The question addressed here is which biaxial strain in the (0001) plane brings the mean nearest-neighbour distance of HfSeS (P3m1) to 2.5783 Å, to within 0.0006 Å, and it is answered by a series of PBE+D3(BJ) calculations with VASP 6.6.1. Only the settings 0, +0.5, +1 and +1.5 % are admissible in the runs, which means that the search proceeds over these values alone.

The search opens with a run at +1.5 %, which gives 2.5903 Å. As the current result is too high and stretching a crystal usually moves its atoms apart, the search continues on the side this indicates, with +0.5 %. That run gives 2.5826 Å. Drawing a straight line through the two most recent results, we estimate that the target is reached near -0.06 %. We therefore run at 0 %, the closest available setting, and obtain 2.5787 Å. That is close enough to the target, so the search stops at this point, having taken three runs.

All calculations made in the course of this search appear in the table below, in the order in which they were run.

\begin{tabular}{lr}
\hline
strain (\%) & mean nearest-neighbour distance (Å) \\
\hline
1.5 & 2.5903 \\
0.5 & 2.5826 \\
0 & 2.5787 \\
\hline
\end{tabular}